**Finding the share of S replaced by Se at which MgS (rock salt) reaches a target mean nearest-neighbour distance**

The task is to find the share of S replaced by Se at which MgS (rock salt) has a mean nearest-neighbour distance of 2.5994 Å, to within 0.0070 Å. Calculations with r2SCAN, performed in VASP, provide the answer. Only the settings 0, 50, 75 and 100 % can be used in the calculations.

We begin at 50 % and obtain 2.6651 Å.

This lies above the target. A second run at 0 % is needed to establish the direction, and it gives 2.5970 Å.

The result falls within the tolerance, and the search stops after two runs.